The question here is which of 11 crystals that contain gallium has a band gap of 1.13 eV, within 0.20 eV. The band gap was calculated with G0W0@HSE06 in VASP 6.6.1, for one candidate at a time. All structures were taken from an earlier relaxation with HSE06. The following table gives the known mean atomic mass of each candidate.

| candidate | structure | mean atomic mass (u) |
|---|---|---|
| LiGaS2 | I-42d | 35 |
| GaInAsP | Pmm2 | 73 |
| GaAuS2 | I-42d | 83 |
| AlGaAsP | Pmm2 | 51 |
| Ga2O3 | R-3c | 37 |
| Al3GaP4 | Amm2 | 34 |
| GaBAsP | Pmm2 | 47 |
| AlGa2N3 | P3m1 | 35 |
| GaCuO2 | R-3m | 41 |
| GaN | wurtzite | 42 |
| ScAlGa2O6 | C2/m | 31 |

For crystals that contain gallium, earlier results indicate that the band gap is mostly smaller where the mean atomic mass is higher. The choice of candidates follows this trend.

For the first candidate, Al3GaP4, the calculation yields a band gap of 2.58 eV. The value lies above the target. A crystal with a higher mean atomic mass is therefore next: AlGaAsP, whose mean atomic mass is 51 u. It gives 2.18 eV. This is too high, so the next candidate should have a higher mean atomic mass. We chose GaInAsP, with a mean atomic mass of 73 u, which gives 1.34 eV. Fitting a straight line to the last two results gives a mean atomic mass of about 78 u for the target. The next candidate is GaAuS2 (83 u), the nearest one remaining, which gives 1.13 eV. This crystal is the one we were looking for, and the search ends here.